## Fermi velocity of ZnNi (P4/mmm) as a function of biaxial strain in the (001) plane

Search log for ZnNi (P4/mmm): which biaxial strain in the (001) plane gives a Fermi velocity of 6.5 ×10⁵ m/s, with a tolerance of 0.1 ×10⁵ m/s? Each point is a WC calculation in ABINIT. No relaxation was part of these runs. The structures had already been relaxed with PBE. Runs can be done at 0, +1, +2 and +3 % only.

First run at +1 %: 7.1 ×10⁵ m/s. The value lies above the target. Since one run cannot tell which direction helps, a second is made at +3 %, with 5.9 ×10⁵ m/s. The target should fall at about +2.0 %, going by a straight line through the last two runs. +2 % is the nearest available choice and gives 6.6 ×10⁵ m/s. This meets the tolerance. Search finished.